# Which crystal to pick among films that contain chlorine for a target electron affinity

Among 12 films that contain chlorine, the task is to find one with an electron affinity of 1.6 eV, within 0.1 eV. Candidates were run with PBEsol in GPAW 26.7.0, one by one. Earlier calculations give the following values of mean nearest-neighbour distance for the candidates.

```
candidate	crystal structure	film	mean nearest-neighbour distance (Å)
NaLiCl2(110)	P4/mmm	10.7 Å	2.576
RbCl(110)	CsCl type	13.7 Å	3.338
K5Br2Cl3(100)	Immm	9.0 Å	3.049
Na2CdCl4(010)	Pbam	5.9 Å	2.598
BaSrCl4(101)	P4/mmm	8.2 Å	3.012
CsTlCl2(001)	–	14 Å, Tl at the surface	3.109
Cs5Br4Cl(100)	I4/m	16.9 Å	3.473
LiInAsCl(11-20)	R3m	6.3 Å	2.463
Rb2K3Cl5(010)	C2/m	5.3 Å	3.155
LiAgCl2(001)	–	11 Å, Li at the surface	2.541
RbK5Cl6(010)	C2/m	6.7 Å	3.088
Rb2CdCl4(100)	I4/mmm	10.4 Å	2.748
```

The choice is guided by earlier results for films that contain chlorine. In these, crystals with a larger mean nearest-neighbour distance mostly have a smaller electron affinity.

Starting with Rb2CdCl4(100), the calculated electron affinity is 3.0 eV. Since the value is too high, the next candidate should have a larger mean nearest-neighbour distance. That is Rb2K3Cl5(010), at 3.155 Å, and it yields 1.3 eV. A straight-line estimate through the last two results lands at a mean nearest-neighbour distance of about 3.083 Å. Since RbK5Cl6(010), at 3.088 Å, is closest among the rest, it was run next and gave 1.5 eV. That settles it. This crystal is the one looked for, after three runs in total.